# The thickness of a film with (001) faces at which PdF2 (rutile) reaches a target mean nearest-neighbour distance

This section records a search for the thickness of a film with (001) faces that brings the mean nearest-neighbour distance of PdF2 (rutile) to 2.0364 Å, with a tolerance of 0.0030 Å. All runs use PBE in SIESTA. Calculations are available only at the following settings: 3.5, 5.2, 6.9 and 8.7 Å.

The first setting tried is 8.7 Å, and the value there is 2.0454 Å. With the first value too high at an end of the available range, all remaining settings lie on one side of it. Next comes 5.2 Å, at which the result is 1.9996 Å. The target lies between the results at 5.2 Å and 8.7 Å, so the next run is at 6.9 Å, between the two. It gives 2.0385 Å. As this falls within the tolerance, the search is complete.